Screening of crystals that contain palladium by shear modulus

Calculations with SevenNet-l3i5 in SevenNet 0.13.0 were performed for one candidate at a time, in order to identify among 16 crystals that contain palladium one whose shear modulus is 58 GPa, within 2 GPa. Earlier calculations have provided the formation energy for each candidate. These values are given below.

```
candidate	formation energy (eV/atom)
FePdSn2 (P6/mmm)	-0.224
Ni3Pd3Sn2 (Pmm2)	-0.291
Fe3Co2Pd5 (C2/m)	-0.057
VNi2Pd3SiGe2 (Pm)	-0.440
PdPtSiGe (Pmc2_1)	-0.527
AuPdSnSb (P3m1)	-0.310
Ni5Pd2Pt (P4/mmm)	0.001
PdPtSiGe (Pm)	-0.559
FeCoNi3Pd3 (P-4m2)	0.015
Fe2Ni8PdPt (Pm)	-0.058
NiPd3Pt2Si3 (Amm2)	-0.706
BaPd2AsP (P4mm)	-0.820
Cu3Pd3Sn2 (Pmm2)	-0.293
Pd3Pt (Cu3Au type)	-0.027
PdPtSi (Pm)	-0.671
Co2Pd2Si3Ge (Pm)	-0.482
```

The selection was guided by earlier results for crystals that contain palladium, in which a higher formation energy is mostly accompanied by a higher shear modulus.

The calculation for VNi2Pd3SiGe2, taken first, gave 40 GPa.

As the value fell short of the target, FePdSn2, whose formation energy is higher at -0.224 eV/atom, was calculated next and gave 27 GPa.

The calculation for FePdSn2 contradicted the rule of thumb by moving away from the target. Other factors besides the formation energy are therefore involved, and the search was continued. A crystal with a higher formation energy was needed after this low value, and FeCoNi3Pd3, at 0.015 eV/atom, was calculated, giving 57 GPa.

Since the result corresponds to the target of 58 GPa, this crystal was taken as the one sought.